The biaxial strain in the (11-20) plane giving a mean nearest-neighbour distance of 2.1983 Å ± 0.0008 Å for ZrMo3C2N2 (P-3m1) is sought. Runs are made with r2SCAN in VASP. No settings other than 0, +1, +2 and +3 % can be run.

Run 1, at 0 %: 2.1882 Å. Because stretching a crystal usually moves its atoms apart, and the value obtained so far is too low, the search was moved to +2 %. This run gave 2.1984 Å. The result lies within the tolerance of the target, so the search was ended after two runs.